Here is how I found the pressure at which ZnF2 (rutile) has a density of 5.033 g/cm³, to within 0.020 g/cm³. All runs were done with PBEsol in VASP. I should add that I can only run the calculations at 0, 3, 6, 9 and 12 GPa and at nothing in between.

To begin with I tried 0 GPa, which gave 4.908 g/cm³. Since the value was too low and pressure raises the density, the sensible next step was 3 GPa. It gave 5.035 g/cm³. Since this lies within the tolerance, the search was complete after two runs.